The task was to identify which of 12 crystals that contain indium has a band gap of 3.564 eV within 0.050 eV. The band gap was computed successively for individual candidates with HSE06@PBE in GPAW. Prior to these calculations, the geometries were relaxed with PBEsol. The mean atomic mass of each candidate is already known and is listed below.

```
candidate	mean atomic mass (u)
AlGa2InAsP3 (Imm2)	56.14
CaIn2Se4 (I-4)	83.66
In2Sb2Te3S3 (Cm)	95.21
AlIn2SbP2 (Imm2)	73.39
AlGa3In4As4P4 (P1)	69.94
YGaInN3 (C2/m)	52.58
Al2GaInO6 (P-6m2)	33.45
AlIn3B2Sb3P3 (P31m)	70.94
AlIn4SbAs2P2 (C2)	81.98
AlGa3In4P8 (P3m1)	58.95
AlGa2In2As5 (P1)	77.07
K2InAgCl6 (Fm-3m)	51.36
```

Among crystals that contain indium, a higher mean atomic mass has mostly been found together with a smaller band gap in earlier results, and the selection of candidates was guided accordingly.

1. The search started with AlGa3In4P8, whose band gap comes out as 1.659 eV.
2. Since the result is too low, Al2GaInO6, whose mean atomic mass is lower at 33.45 u, was calculated next, giving 3.550 eV.

This crystal thus satisfies the target of 3.564 eV within the tolerance and is the one sought.